Matching a wanted band gap within a set of crystals that contain germanium

Which of 13 crystals that contain germanium has a band gap of 1.74 eV, within 0.07 eV? The band gap is calculated for one candidate at a time, with PBE+D3(BJ) in VASP.

For each candidate, earlier calculations provide the mean nearest-neighbour distance. These values are given in the table.

| candidate | mean nearest-neighbour distance (Å) |
|---|---|
| GeSnO4 (Cmmm) | 1.9479 |
| GeSn2Se4S2 (Cm) | 2.5848 |
| Si5Ge4C3 (P3m1) | 2.0947 |
| SiGeN2 (R3m) | 1.8198 |
| SiGeN2 (P3m1) | 1.8239 |
| GeSe2 (Ibam) | 2.3941 |
| GeSn (Pmma) | 2.6115 |
| GeF4 (I4/mmm) | 1.7970 |
| GeC (rock salt) | 2.1728 |
| GeSnTe2S2 (Pm) | 2.6578 |
| BeGeS3 (R3m) | 2.2405 |
| GeSO (P4/nmm) | 2.2653 |
| GeSe2 (CdI2 type) | 2.5742 |

Among crystals that contain germanium, a larger mean nearest-neighbour distance mostly goes with a smaller band gap. This follows from earlier results and guides the search. The search begins with GeSO. Its band gap is 0.00 eV. This is too low, so the next candidate has a smaller mean nearest-neighbour distance: GeF4, with 1.7970 Å. It gives 3.70 eV. The last two results, on a straight line, put the target near 2.0451 Å in mean nearest-neighbour distance. The nearest remaining candidate, Si5Ge4C3 (2.0947 Å), gives 0.00 eV. A linear estimate from the last two results gives a mean nearest-neighbour distance of about 1.9547 Å. The closest remaining candidate is GeSnO4, at 1.9479 Å. It gives 0.73 eV. The result is below the target. The next choice is SiGeN2 (R3m), with a smaller mean nearest-neighbour distance of 1.8198 Å. It gives 1.72 eV. This is the crystal we were looking for. No more candidates are needed.